On the thickness of a film with (111) faces at which Na2S (antifluorite) attains a set band gap

For Na2S (antifluorite), the thickness of a film with (111) faces is varied until the band gap equals 2.468 eV within 0.003 eV. All runs use PBE in FLEUR MaX-R8.1. The geometries used here come from an earlier relaxation with r2SCAN. No settings other than 3.8, 7.5, 11.3 and 15.1 Å are available for runs.

The first run is made at 11.3 Å. Result: 2.461 eV. The value is too low, and the direction to go is not yet clear. A second run at 15.1 Å gives 2.469 eV. The target of 2.468 eV is met within the tolerance. The search is complete after two runs.